**Selecting a crystal by band gap from crystals of three elements**

Candidates come from a set of 8 crystals of three elements, and HSE06@PBE calculations in GPAW give the band gap of each in turn until one reaches 1.963 eV, within 0.200 eV. The crystal structures come from a prior relaxation with PBEsol. Below, each candidate appears with its known mean atomic mass.

| candidate | structure | mean atomic mass (u) |
|---|---|---|
| Ge5SnTe6 | Pm | 104 |
| KNbF6 | P4_2/mcm | 31 |
| Na2SeO3 | P321 | 29 |
| LiSbSe2 | Cm | 72 |
| Ga3AsP2 | Cm | 58 |
| SiSeS | P1 | 46 |
| Cs3AuGe4 | Pmmn | 111 |
| Ag2CO3 | P2_1/m | 46 |

Among crystals of three elements, a higher mean atomic mass mostly goes with a smaller band gap, according to earlier results. The search uses this to choose among the candidates.

The first candidate is Na2SeO3, with a band gap of 5.355 eV.

Since the value is too high, the next choice is LiSbSe2, with a higher mean atomic mass of 72 u. The calculation returns 0.151 eV.

A straight line through the last two results puts the target at a mean atomic mass of about 57 u. Of the remaining candidates, Ga3AsP2 comes nearest (58 u) and gives 2.050 eV.

After three runs, Ga3AsP2 reaches 2.050 eV and so meets the target of 1.963 eV.